### A search by volume per atom among crystals that contain caesium

Question: which of 11 crystals that contain caesium has a volume per atom of 17.419 Å³, within 1.000 Å³? The volume per atom is calculated with PBE in VASP, one candidate at a time.

The mean atomic mass is known for all of them. It is listed below.

```
candidate            mean atomic mass (u)
Cs6Br4O (R-3c)                        103
Cs2InTlI4 (P2/m)                      137
Cs2VBiO4 (C2)                          74
Cs2Cd3SeN2 (P6/mmm)                    89
CsHSO4 (P2_1/c)                        33
Cs2MnSnTe4 (Fddd)                     119
Cs2WCl6 (Fm-3m)                        74
CsYHf2O6 (P4/mmm)                      67
CsNaCl2 (R-3m)                         57
CsScNb2O7 (P4/mmm)                     43
Cs2SnI3BrCl2 (Cm)                     102
```

Earlier results for crystals that contain caesium show a trend. Those with a higher mean atomic mass mostly have a larger volume per atom. This guides the choice.

The search begins with Cs6Br4O, whose volume per atom is 45.634 Å³. Since the result is too high, the next candidate has a lower mean atomic mass. This is CsHSO4, with 33 u. Its result: 17.567 Å³. That is close enough to 17.419 Å³. This crystal is the answer.